### Searching crystals that contain platinum for a target maximum atomic spin moment

Which of the 11 crystals that contain platinum has a maximum atomic spin moment of 1.990 μB, within 0.100 μB? To answer this, candidates were calculated one after another with PBE in SIESTA 5.4.2. The density of states near the Fermi level of each candidate, as obtained in earlier calculations, appears in the table below.

```
candidate	structure	DOS within 0.2 eV of the Fermi level (states/eV per atom)
Ni3Pt	Fm-3m	1.691
NiPt	WC type	1.779
FeNi2Pt	P2/m	1.072
MnCoPdPt	Pmm2	0.800
FePt2	I4/mmm	0.673
Fe2NiPt3	P2/m	0.943
Ni2Pt	P-3m1	1.629
CoNi2Cu4Pt	P4mm	1.016
Co2PdPt	Pmmm	1.244
CoNi2Pt	C2/m	1.276
Ni2CuPt	P-6m2	1.434
```

Among crystals that contain platinum, earlier results show that a higher density of states near the Fermi level generally goes with a smaller maximum atomic spin moment. This trend guided the choice of candidates. We began with Ni3Pt, for which the maximum atomic spin moment was calculated to be 0.648 μB. The result lies below the target. The next candidate, Co2PdPt, has a lower density of states near the Fermi level (1.244 states/eV per atom) and gave 1.927 μB. As the value lies within the tolerance, this is the crystal sought, found after two runs.